Minimum direct gap among single layers that contain tellurium

The question: which of 10 single layers that contain tellurium has a minimum direct gap of 0.82 eV, within 0.03 eV? The minimum direct gap is calculated with SCAN in VASP, for one candidate at a time.

Below is the mean nearest-neighbour distance for each candidate. These values come from earlier calculations.

| candidate | mean nearest-neighbour distance (Å) |
|---|---|
| Sb2Te3 | 2.91 |
| InBiTeSe2 | 2.84 |
| AlGaTl2Te2Se2 | 2.55 |
| Bi2Te2Se | 3.02 |
| GeSb2Te4 | 2.99 |
| AlGaIn2Te2Se2 | 2.57 |
| GaTe | 2.54 |
| BiAsTeSe2 | 2.80 |
| Sb2Te2Se | 2.96 |
| PtTe2 | 2.66 |

Earlier results for single layers that contain tellurium show a pattern. Those with a larger mean nearest-neighbour distance mostly have a smaller minimum direct gap. This guides our choice.

The first candidate is AlGaIn2Te2Se2. Its minimum direct gap comes out at 1.50 eV. This is above the target. Next comes Sb2Te3, whose mean nearest-neighbour distance is larger: 2.91 Å. It gives 0.82 eV. That is the crystal we wanted. It took two runs.